Which pressure gives Si5GeN8 (I-4) a mean nearest-neighbour distance of 1.7500 Å, to within 0.0010 Å? We find out by calculating with MACE-MPA-0 in MACE. We can only run calculations at 0, 4, 8 and 12 GPa, so those are the settings we have to work with.

Our first try is at 0 GPa, and it comes out at 1.7583 Å. Right now we are too high. Here the physics helps: pressure usually brings the atoms closer together. That points us to 8 GPa, which gives 1.7415 Å. Fitting a straight line to the last two results, we land at roughly 4.0 GPa. The closest setting is 4 GPa, and there we get 1.7496 Å. This one lands close enough to 1.7500 Å, inside the tolerance, and the search ends.

Let's put every run in one table, in the order we made them.

| pressure (GPa) | mean nearest-neighbour distance (Å) |
|---|---|
| 0 | 1.7583 |
| 8 | 1.7415 |
| 4 | 1.7496 |